Here's the question: at which biaxial strain in the (001) plane does the mean nearest-neighbour distance of TiO2 (P4_2/mnm) reach 1.946 Å, to within 0.002 Å? We answer it with Buckingham calculations in LAMMPS. The runs available to us cover -1, -0.5, 0, +0.5 and +1 %, and nothing in between.

Our first run is at +0.5 %, and it returns 1.936 Å. So far the result is too low. We know that stretching a crystal usually moves its atoms apart. That points us to +1 %, which comes out at 1.945 Å. Close enough to 1.946 Å, and the search ends after two runs.